Aim: find among 13 crystals of three elements one whose heat capacity at 300 K is 15.8 J/(K·mol of atoms), within 0.4 J/(K·mol of atoms). Candidates are run one by one with PET-OMAD-S in UPET. The mean atomic mass is available for all the candidates, as follows.

| candidate | structure | mean atomic mass (u) |
|---|---|---|
| CdTiO3 | R-3 | 41.7 |
| MgPb2Se3 | P-3m1 | 112.6 |
| ScGaN2 | P3m1 | 35.7 |
| LuMg3Sc2 | P-3m1 | 56.3 |
| NaSbTe2 | R-3m | 100.0 |
| CsYS2 | R-3m | 71.5 |
| Al2CuAg | R3m | 56.3 |
| LiBeSb | P4/nmm | 45.9 |
| Ti2NbB6 | R-3m | 28.2 |
| ZrRuSb | half-Heusler | 104.7 |
| Rb4IBr3 | Pm-3m | 88.6 |
| ZrAl2B6 | R-3m | 23.3 |
| YPO4 | I4_1/amd | 30.6 |

Earlier results for crystals of three elements show that those with a higher mean atomic mass mostly have a higher heat capacity at 300 K, which guides the choice here.

The calculation for ZrRuSb, the first candidate, gives 24.3 J/(K·mol of atoms).

That is too high, so a crystal with a lower mean atomic mass is next: ScGaN2, whose mean atomic mass is 35.7 u. It gives 18.5 J/(K·mol of atoms).

Since that is too high, ZrAl2B6 is run next for its lower mean atomic mass (23.3 u). It gives 16.0 J/(K·mol of atoms).

This crystal is the one sought, and the search ends.